### Finding the biaxial strain in the (001) plane at which Al10Co2Cu2Ir (P4mm) reaches a target density

For Al10Co2Cu2Ir (P4mm), we look for the biaxial strain in the (001) plane that gives a density of 4.83 g/cm³ within 0.01 g/cm³. Each run is a calculation with PET-OMAD-S in UPET 0.3.1. Each run must use one of the following settings: 0, +1, +2 and +3 %.

Starting at 0 %, the value comes out as 5.04 g/cm³. It is known that stretching a crystal usually lowers its density. With the present value too high, the search therefore continues with +2 %, and the result is 4.90 g/cm³. The last two runs suggest, by a linear estimate, a setting of about +3.0 %. The closest one available is +3 %, and it yields 4.83 g/cm³. This agrees with the target of 4.83 g/cm³ within the tolerance, which concludes the search after three runs.